### Adjusting the biaxial strain in the (001) plane to reach a target volume per atom in MgO (rock salt)

The question was at which biaxial strain in the (001) plane the volume per atom of MgO (rock salt) comes to 9.529 Å³, within 0.009 Å³. I answered it by calculations with rigid-ion Morse in LAMMPS. Runs are possible only at the following settings: -1.5, -1, -0.5 and 0 %.

The starting point was -1 %, where the result was 9.409 Å³.

With the result too low, I relied on the fact that stretching a crystal usually gives it more volume. That points towards 0 %, which gave 9.530 Å³.

As this is within the tolerance, no further runs were needed. The search took two runs in total.